Calculations with PBEsol in VASP 6.6.1 were used to find the biaxial strain in the (0001) plane at which YAlN2 (P3m1) attains a minimum direct gap of 2.396 eV, within 0.030 eV. No settings other than -2, -1, 0, +1 and +2 % can be used in the calculations.

The calculation at +1 %, the first of the series, gave 2.203 eV. As the value was too low and the direction of change was not yet known, a second run was made at +2 %. It gave 2.007 eV. By a linear estimate, the target is reached at about 0.0 %. The run at the nearest setting, 0 %, yielded 2.396 eV. This result is within the tolerance, so the search was concluded.